The target is a transverse strain of 0.447 % for SiC (zinc blende), within 0.070 %, and the setting to be found is the strain along [001] under uniaxial stress. All runs use PET-OMat-S in UPET. Only the settings -2.4, -1.2, +1.2 and +2.4 % can be used for the calculations.

A first run at -2.4 % gives 0.633 %.
The value so far is too high. Since a crystal that is stretched in one direction usually shrinks across it, the next run moves to -1.2 %, which gives 0.305 %.
The search ends without a setting inside the tolerance. Settings -2.4 % and -1.2 % are neighbours, and their results bracket 0.447 % without either falling within range. Of the two, -1.2 % comes closest with 0.305 %. Interpolating linearly between them puts the target at about -1.7 %.